### A target density among crystals of four elements

The question now is which of 11 crystals of four elements has a density of 4.98 g/cm³, to within 0.30 g/cm³. I calculate the density with PBE in VASP, one candidate at a time.

I already know the mean atomic mass of all candidates. Here it is:

| candidate | structure | mean atomic mass (u) |
|---|---|---|
| Na3LiBrCl3 | Imm2 | 32.8 |
| Ti2NiCu3W2 | I4mm | 89.1 |
| Ba3PbS2O10 | Cm | 52.7 |
| Li4ZnCdCl8 | F-43m | 34.9 |
| Zr4AlCdC2 | P-6m2 | 66.0 |
| Ga2BSbP2 | P3m1 | 55.7 |
| Ca4Zr4S11O | P1 | 44.7 |
| Nb2FeCoS2 | Pm | 60.8 |
| ZrHfAlPt | F-43m | 122.9 |
| MgCu3Se2S2 | P3m1 | 54.6 |
| ZrNb3Mo2C3 | P3m1 | 66.4 |

Among crystals of four elements, a higher mean atomic mass has mostly gone with a higher density in earlier results, so I let that steer the search.

1. To begin, I calculate Nb2FeCoS2 and obtain a density of 6.74 g/cm³.
2. The result is too high. The next candidate should have a lower mean atomic mass, so I take Ca4Zr4S11O, with 44.7 u, and obtain 3.40 g/cm³.
3. A linear estimate from the last two runs gives a mean atomic mass of about 52.3 u. The closest candidate still available is Ba3PbS2O10, at 52.7 u, and it comes out at 4.85 g/cm³.

This is close enough to the target of 4.98 g/cm³, so I stop here with this crystal after three runs.